This memo describes a search for the biaxial strain in the (001) plane at which IrRuSiGe (P4mm) has a density of states near the Fermi level of 0.475 states/eV per atom, within 0.007 states/eV per atom. Each run is a calculation with optB88-vdW in CP2K. Calculations can be run only at the following settings: -1, -0.5, 0, +0.5 and +1 %.

The search begins at 0 %. The result is 0.534 states/eV per atom. Since the result is too high and the direction is not known from a single run, we try -0.5 %. This gives 0.501 states/eV per atom. Drawing a straight line through the last two results gives about -0.89 % for the target. The closest setting that can be run is -1 %. It gives 0.471 states/eV per atom. With this result inside the tolerance, the search for 0.475 states/eV per atom is complete after three runs.